Among 10 crystals that contain germanium, we look for a band gap of 2.14 eV, within 0.10 eV. Calculations with revPBE+D3(BJ) in CP2K test the candidates one after another. Structure relaxation was done separately, with PBEsol.

Known beforehand is the mean atomic mass of each candidate:

\begin{tabular}{lrr}
\hline
candidate & structure & mean atomic mass (u) \\
\hline
Ge3SnO8 & Cmmm & 39 \\
GeSnO4 & Pmn2\_1 & 43 \\
SiGeO4 & Pmn2\_1 & 27 \\
GeO2 & Fd-3m & 35 \\
Si3GeC2 & I-4m2 & 30 \\
Si2GeO6 & C2 & 25 \\
Ba4Mg2In2Si3Ge & Fmm2 & 82 \\
Ba2MgInGe2 & Pmm2 & 93 \\
Si3GeSn2N8 & Pm & 36 \\
Ba2MgInSiGe & Cm & 86 \\
\hline
\end{tabular}

For crystals that contain germanium, earlier results help. When the mean atomic mass is higher, the band gap is mostly smaller. The choice follows this trend.

The first candidate is Ba4Mg2In2Si3Ge. Its band gap comes out at 0.00 eV. Too low. We move to a lower mean atomic mass and pick GeSnO4 (43 u). The result is 1.00 eV. The value is below the target. Next is Si2GeO6, with a lower mean atomic mass of 25 u. It gives 4.62 eV. Next comes a linear estimate: a mean atomic mass of about 37 u. That points to Si3GeSn2N8, whose mean atomic mass is 36 u. It gives 2.20 eV. That is close enough to 2.14 eV. The search ends after four runs.